## Finding the pressure that gives CoMo2 (fluorite) a chosen Fermi velocity

For CoMo2 (fluorite), we look for the pressure that gives a Fermi velocity of 3.48 ×10⁵ m/s, accepting a deviation of 0.01 ×10⁵ m/s. The runs are done with GPAW 26.7.0 at the LDA level. No settings other than 0, 1.5, 3 and 6 GPa can be used for a run.

Run 1 is made at 0 GPa. Result: 3.42 ×10⁵ m/s. We started at the edge of the range of settings, and the value obtained there falls short of the target. This leaves only one side open. The second step therefore takes 1.5 GPa, and the calculation returns 3.45 ×10⁵ m/s.

The last two runs, joined by a straight line, point to roughly 3.0 GPa. At 3 GPa, the nearest setting available, the result is 3.48 ×10⁵ m/s. That is close enough to the target, and no further run is needed.

For reference, all runs are collected in the following table in the order they were carried out.

```
pressure (GPa)  mean Fermi velocity (×10⁵ m/s)
0                                         3.42
1.5                                       3.45
3                                         3.48
```